Which of the crystals that contain selenium reaches the wanted band gap

Among 15 crystals that contain selenium, which has a band gap of 1.42 eV, within 0.07 eV? To find out, we calculated the band gap of one candidate at a time with PBE0 in the unnamed plane-wave code. The geometries entering these calculations come from a prior relaxation with PBE.

Before the search, the mean atomic mass of each candidate was already available. It is listed below.

```
candidate    structure  mean atomic mass (u)
Sc2SeC             R3m                 45.22
Zn2Cd2Te3Se        R3m                102.17
MnSe         rock salt                 66.95
Zn3Hg2PbSe6         Cm                106.53
Ti3Se2O4            C2                 40.62
Li2ZnSeO        P4/mmm                 34.85
CrAgSe2            R3m                 79.45
MnSe         NiAs type                 66.95
Mg2SeS           P-4m2                 39.91
Zn3Cd2PbSe6         Cm                 91.83
Cd3Hg2SeS4         R3m                 94.56
Zn2SeS           P-4m2                 60.45
Pb4SeS3           R-3m                125.49
MnHgSe2             Cm                103.37
MgSe         rock salt                 51.64
```

Earlier results for crystals that contain selenium show that those with a higher mean atomic mass mostly have a smaller band gap. We use this to guide the choice of candidates. A first calculation for CrAgSe2 gives 1.58 eV. This is too high, so the next candidate should have a higher mean atomic mass. We chose Zn3Cd2PbSe6, with a mean atomic mass of 91.83 u, which gives 2.70 eV. With Zn3Cd2PbSe6, the result went the wrong way, which means the mean atomic mass is not all that counts. We nevertheless continue the search. Since the result is too high, we moved to a higher mean atomic mass and calculated Pb4SeS3 (125.49 u), obtaining 1.47 eV. This crystal is the one we were looking for, and the search ends here.